### Screening crystals that contain aluminium by minimum direct gap

For 12 crystals that contain aluminium, a minimum direct gap of 1.6 eV is sought, within 0.1 eV. One candidate at a time is calculated, using revPBE in ABINIT 10.8.3. Relaxation of the structures was done beforehand, with PBEsol.

For each candidate, the mean atomic mass is known in advance. The values are as follows.

| candidate | mean atomic mass (u) |
|---|---|
| AlGaInN3 (P3m1) | 42.26 |
| Al5SbAs4 (I-4m2) | 55.64 |
| Al3AsP2 (Imm2) | 36.30 |
| MgAlGaO4 (Imma) | 26.43 |
| ScAl2N3 (P3m1) | 23.49 |
| Al3Ga3In2N8 (Pm) | 39.49 |
| ScAlInN3 (P3m1) | 38.13 |
| AlGaInP3 (P3m1) | 50.74 |
| Y2Al3Ga3N8 (Pm) | 36.25 |
| Al4Sb3As (P-43m) | 68.52 |
| Al2InN3 (P3m1) | 35.13 |
| Al2SiO5 (C2/c) | 20.26 |

Among crystals that contain aluminium, a higher mean atomic mass has mostly been found together with a smaller minimum direct gap. The choice of candidates is guided by this.

1. A first calculation is made for Al3Ga3In2N8. It gives 1.3 eV.
2. The result is too low. A lower mean atomic mass is therefore sought. Al3AsP2 is chosen (36.30 u), and it gives 1.6 eV.

This crystal meets the requirement. The search is finished after two runs.